# Finding the share of Sr replaced by Ca that gives Sr2TiPbO6 (I4/m) a target lattice parameter a

Target: a lattice parameter a of 5.6298 Å for Sr2TiPbO6 (I4/m), within 0.0060 Å. Setting varied: share of Sr replaced by Ca. Each run is calculated with PBEsol in VASP 6.6.1. The set of permitted settings is limited to 0, 25, 50, 75 and 100 %.

A first calculation at 100 % gives 5.5477 Å.
Only settings on one side of the first run remain, since that run sat at the end of the range and fell below the target. Running 75 % gives 5.5728 Å.
A straight line through the last two runs reaches the target at about 18 %. The nearest available setting is 25 %, which gives 5.6286 Å.
That lies within the tolerance, which ends the search.